There are 11 candidates, all crystals of the Cu3Au type that contain tin. The goal is a density of 9.88 g/cm³, with a tolerance of 0.20 g/cm³. Calculations use PET-OMAD-S in UPET 0.3.1, one crystal at a time.

For every candidate, the mean atomic mass is already known:

\begin{tabular}{lr}
\hline
candidate & mean atomic mass (u) \\
\hline
Ag3Sn & 110.58 \\
La3Sn & 133.86 \\
Ti3Sn & 65.58 \\
YSn3 & 111.26 \\
Pd3Sn & 109.49 \\
Ni3Sn & 73.70 \\
LaSn3 & 123.76 \\
Pt3Sn & 175.99 \\
Sc3Sn & 63.39 \\
AuSn3 & 138.28 \\
SnPb3 & 185.08 \\
\hline
\end{tabular}

Earlier results for crystals of the Cu3Au type that contain tin show a trend. Those with a higher mean atomic mass mostly have a higher density. This guides the choice.

1. The first candidate is Pd3Sn. Its density comes out at 11.60 g/cm³.
2. The result exceeds the target. So the search moves to a lower mean atomic mass, picking Ni3Sn (73.70 u). The result is 9.85 g/cm³.

This crystal meets the target of 9.88 g/cm³. The search stops.